Which biaxial strain in its plane gives HfBrN (single layer) an ionisation energy of 6.12 eV, within 0.01 eV? To find out, we calculate the ionisation energy with revTPSS in VASP 6.6.1 at several settings. The atomic positions and cell shapes come from an earlier relaxation with PBEsol. We can carry out runs at 0, +1, +2 and +3 % and at no other settings.

At +3 %, the starting point, the result is 6.35 eV. An extreme setting was used first, and it produced a value above what we want. The search can only go one way from there. The next run, with +1 %, gives 6.19 eV.

A straight line through the last two runs reaches the target at about +0.1 %. The nearest setting available is 0 %, which gives 6.12 eV. The search is finished, since this value is close enough to 6.12 eV. It took three runs.